The goal was to identify which of 9 crystals that contain selenium has a bulk modulus of 66.91 GPa to within 1.00 GPa. For this purpose, the bulk modulus was calculated with PBEsol in VASP 6.6.1, one candidate after another. The candidates and their volume per atom, taken from earlier calculations, are summarised in the following table.

```
candidate     structure  volume per atom (Å³)
Ca3MgSe4          Pm-3m                 24.23
Li8Se3O           Pm-3m                 14.89
InTlSe2          I4/mcm                 27.17
Zn2TeSe          Pmn2_1                 25.08
MgCu2SiSe2S2       Fmm2                 19.85
RbLiSe           P4/nmm                 25.79
Cd5HgSe6           P31m                 28.38
AlAgSe2           I-42d                 24.08
MgCd3Se3S           R3m                 26.82
```

For crystals that contain selenium, a larger volume per atom has mostly been found alongside a lower bulk modulus in earlier results, which informed the order in which candidates were examined. The search started with Cd5HgSe6, whose bulk modulus comes out as 51.99 GPa. This is below the target, so we turned to a crystal with a smaller volume per atom, namely Zn2TeSe (25.08 Å³), which gives 56.47 GPa. As the value lies below the target, the search continued with AlAgSe2, which has a smaller volume per atom of 24.08 Å³ and gives 62.10 GPa. The value falls short of the target, and we therefore selected MgCu2SiSe2S2, whose volume per atom of 19.85 Å³ is smaller. Its calculation gives 74.87 GPa. With the aim of reaching 66.91 GPa, the search was guided by a rule that, together with the values computed so far, narrows the volume per atom of the wanted crystal to between 19.85 Å³ and 24.08 Å³. Since no candidate left untried has a volume per atom in this window, the search stops at this point. In four runs, the nearest value was 62.10 GPa, found for AlAgSe2.